Finding the biaxial strain in the (0001) plane at which Li2NbBiO6 (R3) reaches a target density

At what biaxial strain in the (0001) plane is the density of Li2NbBiO6 (R3) 5.251 g/cm³, to within 0.020 g/cm³? We find out with CHGNet 0.3.0 calculations in the chgnet package. Runs are possible only at -1, 0, +1 and +2 %.

A run at 0 % opens the search with 5.325 g/cm³. With the value too high, the search turns to +2 %, because stretching a crystal usually lowers its density. The run gives 5.093 g/cm³. A straight line through the last two runs reaches the target near +0.6 %. The nearest available setting is +1 %, which gives 5.211 g/cm³. 0 % and +1 % sit next to each other in the list of settings. Their results enclose 5.251 g/cm³, but each misses it by more than the tolerance. The search stops here with +1 % as the closest, at 5.211 g/cm³. A straight line between the two points crosses the target near +0.6 %.

The following table gives every run, in the order it was made.

```
strain (%)  density (g/cm³)
0                     5.325
2                     5.093
1                     5.211
```